### Searching crystals with the half-Heusler structure for one with a wanted maximum atomic spin moment

I looked for a crystal with a maximum atomic spin moment of 0.52 μB, within 0.10 μB, among 11 crystals with the half-Heusler structure, working through them one at a time with PBE in GPAW. Before these calculations, the structures were relaxed with PBEsol. For each candidate, the density of states near the Fermi level is known from earlier calculations. Here they are:

| candidate | DOS within 0.2 eV of the Fermi level (states/eV per atom) |
|---|---|
| MnIrSb | 0.42 |
| MnCoPb | 0.97 |
| TiCuPt | 1.25 |
| MnPtP | 0.33 |
| MnPtAs | 0.26 |
| MnPtSn | 0.61 |
| MnPtSb | 0.26 |
| NiMoSi | 0.98 |
| MnGaPt | 1.03 |
| MnNiSb | 0.24 |
| NiCuPt | 1.44 |

Since earlier results for crystals with the half-Heusler structure show that a higher density of states near the Fermi level mostly comes with a smaller maximum atomic spin moment, I let this guide the choice.

To begin with I took MnNiSb, which gave 3.54 μB. Being too high, the result pointed to a crystal with a higher density of states near the Fermi level. That was TiCuPt, at 1.25 states/eV per atom, with a result of 0.51 μB. That makes this crystal the one being looked for, and the search stops here.